Calculations with PET-OMat-S in UPET determine which pressure brings the density of AlIr (CsCl type) to 13.370 g/cm³, within 0.020 g/cm³. Only the settings 0, 1.5, 3 and 6 GPa are accessible to the calculations.

Starting point: 0 GPa, with a result of 13.290 g/cm³. So far the result is too low. It is known that pressure raises the density. The next setting is therefore 3 GPa, and it yields 13.461 g/cm³.

A straight line through the last two runs reaches the target at about 1.4 GPa. The nearest available setting is 1.5 GPa, which gives 13.377 g/cm³. This is within the tolerance of the target, and the search stops after three runs.